The task is to find a pressure for SeC (Pnma). At that pressure, the density should be 3.326 g/cm³, within 0.030 g/cm³. Calculations with r2SCAN+D3(BJ) in the unnamed code answer this. The settings at which a calculation may be performed are restricted to 0, 0.5, 1 and 1.5 GPa.

Start at 1 GPa. The result is 3.180 g/cm³. So far the result was too low. It is known that pressure raises the density. That pointed to 1.5 GPa as the next setting. The run gave 3.332 g/cm³. The target is met within the tolerance. That ends the search after two runs.